In this protocol the biaxial strain in the (001) plane is varied until the in-plane stress of Na2S (antifluorite), calculated with PBEsol in ABINIT 10.8.3, matches -1.02 GPa within 0.10 GPa. Only the settings -2, -1, +1 and +2 % are admissible in the runs, which means that the search proceeds over these values alone.

At -2 %, the starting point of the search, the result is -1.30 GPa.

As the current result is too low and more stretching needs more tensile stress, the search continues on the side this indicates, with -1 %. That run gives -0.64 GPa. Between the neighbouring settings -2 % and -1 % the result passes the target of -1.02 GPa, but neither lies within the tolerance, so no setting is found. The nearest is -2 %, which gives -1.30 GPa. A linear interpolation between the two results reaches the target at roughly -1.6 %.